The goal is the pressure that brings the volume per atom of CdPbH4 (P4/mmm) to 11.67 Å³, within 0.06 Å³. We calculate with PET-OMAD-S in UPET. A run is possible at 0, 2, 4 and 6 GPa, and at no setting in between or beyond.

A first run at 0 GPa returns 12.11 Å³. Because the value is too high and pressure lowers the volume per atom, the search chooses 4 GPa next. That run returns 11.30 Å³. A straight line through the two latest runs hits the target at roughly 2.2 GPa. At 2 GPa, the nearest available setting, the result is 11.66 Å³. This value falls within the tolerance of the target, so the search ends here after three runs.